To locate the biaxial strain in the (0001) plane at which BaLiAs (P-6m2) attains an in-plane stress of -2.29 GPa within 0.20 GPa, we performed RPBE calculations in SIESTA at several settings. Runs are available at -2.4, -1.2, +1.2 and +2.4 % and at no other setting.

At +2.4 %, the starting point of the search, the result is 1.91 GPa. As the current result is too high and more stretching needs more tensile stress, the search continues on the side this indicates, with +1.2 %. That run gives 0.97 GPa. A linear estimate based on the two latest runs puts the target near -3.0 %. Running at -2.4 %, the nearest available setting, we obtain -2.22 GPa. This lies within the tolerance around the target of -2.29 GPa, so the search ends here after three runs.